Si2CN4 (Aea2): band gap against thickness of a film with (100) faces

At what thickness of a film with (100) faces does the band gap of Si2CN4 (Aea2) reach 3.55 eV, within 0.01 eV? To be settled by PBE calculations in VASP. The available settings are 5.5, 8.3, 11.1 and 13.8 Å. No runs are possible between or beyond them.

First run at 8.3 Å: 3.63 eV.

Too high so far, and one run does not show which way to move. Second run at 5.5 Å: 3.55 eV. Inside the tolerance, so search finished. Total: two runs.